The aim is to find which of 14 crystals that contain oxygen has a volume per atom of 17.163 Å³ within 0.200 Å³. Calculations with PET-OMat-S+D3(BJ) in UPET treat the candidates one after the other. We list the known mean atomic mass of the candidates below.

\begin{tabular}{lr}
\hline
candidate & mean atomic mass (u) \\
\hline
NbCrO4 (Cmcm) & 34.82 \\
YNbO4 (P2/c) & 40.97 \\
MgTiO3 (R-3) & 24.03 \\
SbO2 (C2/c) & 51.25 \\
TaNbV2O10 (Pm) & 38.27 \\
Zn3Pb2P2O2 (I4/mmm) & 78.28 \\
Li2La2Ti3O10 (I4/mmm) & 35.02 \\
Sr2MgWO6 (Fm-3m) & 47.94 \\
TiWO5 (C2) & 44.53 \\
Li7TaO6 (R3) & 23.25 \\
ZnSn3O4 (I4mm) & 60.69 \\
ScInO3 (P6\_3/mmc) & 41.55 \\
Ta3SbO10 (Pm) & 58.90 \\
Ge3SnO8 (Immm) & 38.72 \\
\hline
\end{tabular}

Among crystals that contain oxygen, earlier results indicate that the mean atomic mass and the volume per atom mostly rise together, with a higher mean atomic mass pointing to a larger volume per atom. This guides the search.

The first candidate is SbO2, whose volume per atom comes out at 12.864 Å³. The value falls short of the target. We therefore choose ZnSn3O4, whose mean atomic mass is higher at 60.69 u, and obtain 17.093 Å³. With this result inside the tolerance, the search identifies this crystal and concludes after two runs.